Searching crystals that contain germanium for a given band gap

Among 8 crystals that contain germanium, the goal is a band gap of 4.6 eV, within 0.1 eV. Candidates are calculated individually with PW91 using ABINIT. All structures used here come from an earlier relaxation with PBE.

As a guide, the mean atomic mass of all candidates is listed here.

```json
[
  {"candidate": "Hf2GeSn3N8", "structure": "Pm", "mean atomic mass (u)": 64.1},
  {"candidate": "GeO2", "structure": "P3_121", "mean atomic mass (u)": 34.9},
  {"candidate": "PdGe", "structure": "Pnma", "mean atomic mass (u)": 89.5},
  {"candidate": "Si2GeO6", "structure": "C2", "mean atomic mass (u)": 25.0},
  {"candidate": "Si5Ge3", "structure": "P-43m", "mean atomic mass (u)": 44.8},
  {"candidate": "SiGeSn2O8", "structure": "Immm", "mean atomic mass (u)": 38.8},
  {"candidate": "GeO2", "structure": "Cc", "mean atomic mass (u)": 34.9},
  {"candidate": "PdGe", "structure": "zinc blende", "mean atomic mass (u)": 89.5}
]
```

Among crystals that contain germanium, the earlier results show a trend: a higher mean atomic mass mostly comes with a smaller band gap. This tells us where to look.

Starting with PdGe (zinc blende), the calculated band gap is 0.0 eV. Too low, so the next choice is Si2GeO6, whose mean atomic mass is lower at 25.0 u. The result is 4.6 eV. That is within tolerance, so this crystal is the answer to the search.